At what biaxial strain in the (001) plane does CrWSi4 (Cmmm) attain a mean nearest-neighbour distance of 2.542 Å, to within 0.002 Å? Calculations with PET-OMAD-S in UPET 0.3.1 are used to answer this. Calculations are available only at the following settings: -1.6, -0.8, 0, +0.8 and +1.6 %.

A first calculation is made at 0 % and returns 2.527 Å. So far the value is too low. It is known that stretching a crystal usually moves its atoms apart. The search therefore moves to +0.8 %, and the result is 2.537 Å.

The last step brought the value closer but fell short, so the setting is advanced to +1.6 %. The result is 2.541 Å. The target is reached at +1.6 %, where the calculated value is 2.541 Å.